Sought: a crystal among 16 crystals that contain antimony with a minimum direct gap of 1.01 eV, to within 0.09 eV. Calculations use LDA in SIESTA 5.4.2, one candidate after another. Earlier calculations give the volume per atom of each candidate, as listed below.

```
candidate    structure  volume per atom (Å³)
Sb2S3             Pnma                  23.0
Ti4CoIr3Sb4      P-43m                  18.0
B5SbAs2P2          R3m                  13.5
BiSbS3            C2/m                  23.0
NaMgSb          P4/nmm                  26.0
Sr2AlSbO6        Fm-3m                  11.5
AlGa6SbAs6          Cm                  23.3
Al3GaSb3As          Cm                  27.1
Nb2SbAsO8           P1                  12.4
AlBSbP            P3m1                  19.1
Ba4Sb2O         I4/mmm                  34.0
KSbO3              R-3                  15.0
TaSn2SbO6         Pmm2                  15.1
Hf4CoIr3Sb4      P-43m                  19.5
K2TaSbO6        P4/mmm                  12.4
Li3Sb            Fm-3m                  16.4
```

Among crystals that contain antimony, a larger volume per atom mostly goes with a smaller minimum direct gap, according to earlier results. The choice of candidate follows this. Calculated first, AlBSbP gives a minimum direct gap of 1.31 eV. Too high, so the search moves to a larger volume per atom. Sb2S3, at 23.0 Å³, gives 0.99 eV. This crystal meets the target within the tolerance, which ends the search.